Screening crystals of space group Pmm2 by formation energy

We search 12 crystals of space group Pmm2 for a formation energy of -2.0616 eV/atom, within 0.0800 eV/atom. Candidates are calculated one by one with r2SCAN in the unnamed plane-wave code.

The table gives the known mean atomic mass of each candidate.

```
candidate  mean atomic mass (u)
W3TeO12                      54
GaIn5SbP5                    77
Co5Rh                        66
MgZn2O3                      34
TaWSiC                      101
La2Al3Pb                     94
PtRuW2                      166
NbWC2                        75
CrW3O12                      50
KLaHf2O6                     63
Al3InAsP3                    45
W3SeO12                      51
```

Earlier results for crystals of space group Pmm2 link the two properties: a higher mean atomic mass usually means a higher formation energy. We use this to choose. We start with W3SeO12, which gives -1.7228 eV/atom. The value is too high. Next comes Al3InAsP3, whose mean atomic mass is lower, at 45 u. It gives -0.6142 eV/atom. With Al3InAsP3, the value moved away from the target. So the mean atomic mass does not settle the result by itself. We keep searching. We need to come down, so we choose MgZn2O3, whose mean atomic mass is lower, at 34 u. This gives -2.0313 eV/atom. That matches the target of -2.0616 eV/atom. The search ends here.